# A search over the thickness of a film with (11-20) faces for a target surface energy of ZnSiN2 (R3m)

For ZnSiN2 (R3m), I determine with PBE calculations in VASP the thickness of a film with (11-20) faces at which the surface energy comes to 0.993 J/m² within 0.006 J/m². For this question I was limited to 4.6, 6.2, 7.7 and 9.3 Å.

The initial run at 6.2 Å gives a value of 1.006 J/m². The value so far exceeds the target. To find the right direction, I make a second run at 9.3 Å and find 0.921 J/m². The runs at 6.2 Å and 9.3 Å enclose the target. A run at 7.7 Å in between yields 0.991 J/m². This matches the target of 0.993 J/m² within the tolerance, so I stopped the search after three runs.